We search 8 crystals that contain tin for a maximum zone-centre phonon frequency without LO shift of 465 cm⁻¹, within 10 cm⁻¹, calculating one candidate at a time with rSCAN in VASP.

Earlier calculations give the volume per atom of each candidate:

```
candidate         structure  volume per atom (Å³)
SrSnO3     cubic perovskite                13.392
CaSnO3     cubic perovskite                12.964
Sn3TeSe2              P-3m1                28.782
GeSnO3     cubic perovskite                12.901
SnC             zinc blende                16.059
Si3Sn                  P3m1                23.522
SiSnC2                P-4m2                12.905
BaSnO3     cubic perovskite                14.185
```

The choice follows a trend seen in earlier results for crystals that contain tin. Those with a larger volume per atom mostly have a lower maximum zone-centre phonon frequency without LO shift.

For SnC, our first candidate, the maximum zone-centre phonon frequency without LO shift is 566 cm⁻¹.

The value is too high. Next comes Si3Sn, whose volume per atom of 23.522 Å³ is larger, and it gives 467 cm⁻¹.

The result lies within the tolerance of the target, which makes this the crystal we seek.